**Dependence of the electron affinity of ZnSe (zinc blende) on thickness of a film with (110) faces**

Calculations with PBEsol in Quantum ESPRESSO are used to find the thickness of a film with (110) faces that gives ZnSe (zinc blende) an electron affinity of 3.4 eV, with a tolerance of 0.1 eV. Runs are available at 4, 8, 12 and 15.9 Å and at no intermediate or further settings.

The first run, at 12 Å, gives 4.0 eV. The first value exceeds the target. To find which way to go, 4 Å is tried next, which gives 3.4 eV. The result is within the tolerance, which ends the search. In total, two runs were needed.